One of 12 crystals of space group P-42m with a minimum optical phonon frequency of 97.0 cm⁻¹, within a tolerance of 3.0 cm⁻¹, is sought. The candidates are calculated in turn with PET-OMAD-S, using UPET 0.3.1. From earlier calculations, the bulk modulus is known for each of the candidates. The table below gives these values.

\begin{tabular}{lr}
\hline
candidate & bulk modulus (GPa) \\
\hline
Al6GaBN8 & 208 \\
Li2HgI4 & 11 \\
Sc6AlInN8 & 146 \\
Al4Bi2SbAs & 48 \\
Al4SbAsN2 & 101 \\
Cu2HgI4 & 22 \\
AlGa2InP4 & 76 \\
AlGa2InAs4 & 61 \\
Al6GaBAs8 & 72 \\
Si14GeC & 96 \\
AlGaIn2As4 & 59 \\
TaNbCu6S8 & 42 \\
\hline
\end{tabular}

Earlier results for crystals of space group P-42m show that those with a higher bulk modulus mostly have a higher minimum optical phonon frequency. This is used to guide the choice of candidates.

1. As the first candidate, Li2HgI4 is taken. Its minimum optical phonon frequency comes out as 30.3 cm⁻¹.
2. This result is too low, so a crystal with a higher bulk modulus is taken next: Si14GeC, with a bulk modulus of 96 GPa. It gives 96.2 cm⁻¹.

With this, the crystal that was sought has been found.